**Search for a target elastic constant C12 among crystals of space group I-42d**

Among 10 crystals of space group I-42d, we searched for one with an elastic constant C12 of 103.28 GPa to within 3.00 GPa. Each candidate was calculated in turn with PBE as implemented in VASP 6.6.1.

The table below lists the formation energy of each candidate, taken from earlier calculations.

| candidate | formation energy (eV/atom) |
|---|---|
| GeSiC2 | 0.0500 |
| ZnGeAs2 | -0.1626 |
| MgSnN2 | -0.3436 |
| SnSe2 | -0.3091 |
| SiSnC2 | 0.2763 |
| LiInTe2 | -0.6358 |
| BeGeAs2 | -0.1749 |
| MgHfAs2 | -0.4987 |
| LiInS2 | -0.9456 |
| LiInSe2 | -0.8814 |

For crystals of space group I-42d, earlier results indicate that the elastic constant C12 is mostly higher where the formation energy is higher. The choice of candidates follows this trend. We started with MgSnN2, which gave 95.10 GPa. The last result fell short of the target. We therefore moved to a higher formation energy and calculated SnSe2 (-0.3091 eV/atom), obtaining 0.22 GPa. The value for SnSe2 moved away from the target, which the rule of thumb did not predict. Other factors besides the formation energy are involved. To raise the result, the next candidate needed a higher formation energy. SiSnC2, with 0.2763 eV/atom, gave 103.13 GPa. It is therefore the crystal that was looked for. The search required three runs.